The target is a volume per atom of 16.3 Å³, within 0.6 Å³, among 15 crystals of three elements. We evaluate the candidates singly with PBE+U in VASP 6.6.1. The following table lists the mean atomic mass, known beforehand for every candidate.

\begin{tabular}{lr}
\hline
candidate & mean atomic mass (u) \\
\hline
EuMgGe (Pnma) & 82.97 \\
Sn3Te2S (P-3m1) & 107.23 \\
Mn9Ag2O19 (C2/m) & 33.81 \\
V2AlF9 (Cmcm) & 24.99 \\
ScFe7O12 (Cm) & 31.39 \\
EuNi3Ge2 (P6/mmm) & 78.88 \\
Eu3Cu3Sb4 (I-43d) & 113.36 \\
EuMn4B4 (P4\_2/n) & 46.11 \\
Gd6Mg23C (Fm-3m) & 50.48 \\
Rb3Co2F7 (Fmm2) & 42.27 \\
Eu2Ga5Ni12 (R-3m) & 71.41 \\
Fe2Pb2O7 (Ima2) & 58.01 \\
EuTmB12 (P4/mmm) & 32.19 \\
Eu3Zn10Rh (Pmmm) & 86.61 \\
Eu3Dy2Rh3 (P6\_3/mcm) & 136.20 \\
\hline
\end{tabular}

Earlier results for crystals of three elements show that those with a higher mean atomic mass mostly have a larger volume per atom. This guides the choice of candidates. The search starts with Eu2Ga5Ni12 and yields 13.9 Å³. The value falls short, so we move to EuMgGe, with a higher mean atomic mass of 82.97 u. It returns 25.4 Å³. From a linear estimate, the target lies at a mean atomic mass of about 73.82 u. Among the candidates left, EuNi3Ge2 is closest with 78.88 u, giving 15.9 Å³. With this result the search finds its crystal and stops after three runs.